**The band gap of Al2AsP (R3m) as a function of shear strain between [0001] and [1-100]**

At which shear strain between [0001] and [1-100] does the band gap of Al2AsP (R3m) come to 1.69 eV, within 0.01 eV? We answer this with calculations using BLYP in Quantum ESPRESSO. Calculations were possible only at 0, +1.2, +2.4 and +3.6 %.

Our first run is at 0 %, and it comes out at 1.73 eV. Because the starting setting was already at the edge of the range, a result that is too high leaves the search with only one direction to move in. Trying +2.4 % next gives 1.65 eV. The straight line through the last two points meets the target at roughly +1.2 %. At +1.2 %, the closest available setting, the result is 1.69 eV. The result is within the tolerance, so the search is complete after three runs in total.